This entry follows a search among 13 films with (001) faces for an electron affinity of 2.2 eV, to within 0.1 eV. Each candidate was calculated in turn with PBEsol in GPAW. Previous calculations already provide the band gap for all candidates. They are collected in the table.

```
candidate,crystal structure,film,band gap (eV)
BaLaScHfO6(001),–,"9 Å, Sc at the surface",3.6
Na2AgCl3(001),–,"8 Å, Na at the surface",1.9
LuNbO4(001),P2/c,5.2 Å,4.0
MnWO4(001),P2/c,10.0 Å,0.8
SiGe2Cl(001),–,"10 Å, H-capped, Cl at the surface",0.7
BiVO4(001),I4_1/a,5.8 Å,2.6
SnF2(001),P2_12_12_1,12.4 Å,3.4
GaAs(001),Pa-3,6.9 Å,1.2
OsSe2(001),Pa-3,8.9 Å,0.3
KClO4(001),Pnma,7.3 Å,5.7
SiGeO4(001),P-42_1m,5.6 Å,2.8
RbBr(001),rock salt,6.8 Å,4.3
TaInO4(001),–,"8 Å, O at the surface",2.6
```

Within films with (001) faces, the band gap and the electron affinity have mostly moved in opposite directions in earlier results: a larger band gap, a smaller electron affinity. That helps decide where to look.

A first calculation for BiVO4(001) yields an electron affinity of 4.7 eV. Since the value is too high, the next candidate should have a larger band gap. That is KClO4(001), at 5.7 eV, and it yields 1.8 eV. The value falls short, which points to a crystal with a smaller band gap. Next is RbBr(001) (4.3 eV), giving 1.5 eV. Here RbBr(001) moved the result away from the target, against expectation from the rule of thumb. The band gap alone does not settle it, and we go on. Since the value is too low, the next candidate should have a smaller band gap. That is SnF2(001), at 3.4 eV, and it yields 2.2 eV. That matches the target of 2.2 eV, and the search ends with this crystal.